### Which of the films that contain magnesium has the wanted work function

Among 12 films that contain magnesium, a crystal with a work function of 3.89 eV, within 0.05 eV, is sought. Each work function comes from an r2SCAN calculation in the unnamed code, done one candidate after another.

Values of the mean nearest-neighbour distance from earlier calculations are collected below for all candidates.

| candidate | crystal structure | film | mean nearest-neighbour distance (Å) |
|---|---|---|---|
| Mg3Zn2O5(100) | C2/m | 8.6 Å | 1.97 |
| CaMg2(10-10) | P6_3/mmc | 10.8 Å | 3.23 |
| Mg2Sc6O(111) | Fm-3m | 20.8 Å | 2.44 |
| Mg3Mn3Ir2(0001) | – | 8 Å, Mg at the surface | 2.42 |
| Li2Mg(100) | Cmcm | 12.2 Å | 2.87 |
| MgAl2Cu2(010) | – | 9 Å, Mg at the surface | 2.55 |
| MgB2(10-11) | P6/mmm | 12.7 Å | 1.95 |
| Ca2Mg3Cu20P10(001) | – | 9 Å, Ca at the surface | 2.32 |
| MgPb(11-20) | R-3m | 8.9 Å | 3.05 |
| Mg2PtSn(0001) | P6_3/mmc | 8.4 Å | 2.72 |
| Mg3ZnIn2(010) | P-62m | 19.9 Å | 2.96 |
| YMgAg(10-10) | P-62m | 6.5 Å | 2.89 |

Guiding the choice here is a trend from earlier results for films that contain magnesium, in which a larger mean nearest-neighbour distance mostly comes with a smaller work function.

1. First, MgPb(11-20) is calculated, giving 3.75 eV.
2. Too low. Next comes Mg3ZnIn2(010), whose mean nearest-neighbour distance is smaller at 2.96 Å, and it gives 3.65 eV.
3. Against the rule of thumb, Mg3ZnIn2(010) lies further from the target, which shows that mean nearest-neighbour distance alone does not decide. The search continues. Li2Mg(100) follows, as its mean nearest-neighbour distance of 2.87 Å is smaller and the last result was too low. The result is 3.39 eV.
4. Contrary to the rule of thumb, the value for Li2Mg(100) is further from the target, so more than mean nearest-neighbour distance matters. The search proceeds. Since the result is too low, MgAl2Cu2(010) is chosen for its smaller mean nearest-neighbour distance (2.55 Å). It gives 3.75 eV.
5. Drawing a straight line through the last two results points to a mean nearest-neighbour distance of about 2.43 Å. Mg2Sc6O(111), with 2.44 Å, is nearest among those left and gives 3.89 eV.

The search is complete, since this crystal's result is within the tolerance.